Which of 9 films that contain indium has a surface energy of 0.45 J/m², within 0.03 J/m²? The surface energy is calculated with PET-OMat-S in UPET 0.3.1, one candidate at a time.

Known values of mean nearest-neighbour distance from earlier calculations:

```
candidate,crystal structure,film,mean nearest-neighbour distance (Å)
In2O3(0001),R-3c,9.8 Å,2.104
AlGaIn2P4(11-20),P3m1,6.1 Å,2.424
YInAg(110),I4mm,9.9 Å,2.999
MgIn(101),P4/mmm,13.1 Å,3.148
Y3In2N5(11-20),R-3m,6.9 Å,2.218
YInN2(110),P4/mmm,7.2 Å,2.348
MgGaInO4(11-20),R3m,5.0 Å,1.964
AlInP2(11-20),R3m,6.1 Å,2.404
In5Sb2AsP2(010),Cm,8.7 Å,2.637
```

In earlier results for films that contain indium, mean nearest-neighbour distance and surface energy mostly move in opposite directions, a larger mean nearest-neighbour distance coming with lower values of surface energy. The next candidate is chosen accordingly.

Calculated first, Y3In2N5(11-20) gives 1.70 J/m².

This is above the target. A candidate with a larger mean nearest-neighbour distance should help, and MgIn(101) has one, at 3.148 Å. Its result is 0.45 J/m².

Being close enough to 0.45 J/m², this crystal ends the search.